**Which value of the shear strain between [100] and [001] gives Ba3ZrTi2O9 (P4/mmm) the required minimum direct gap**

The task: find the shear strain between [100] and [001] at which Ba3ZrTi2O9 (P4/mmm) has a minimum direct gap of 1.844 eV, give or take 0.007 eV. Each trial is a PBEsol calculation run in VASP. Keep in mind that results can be obtained for 0, +1.5, +3 and +4.5 % only, so those are the settings we can check.

As a starting point we take 0 %, which gives 1.927 eV.

We began at one end of the range and got a value above the target. The search can only continue in one direction now. Trying +1.5 % gives 1.892 eV.

The last two runs define a straight line that meets the target at around +3.6 %. At +3 %, the closest setting, we get 1.842 eV.

We are within the tolerance now, and the search stops.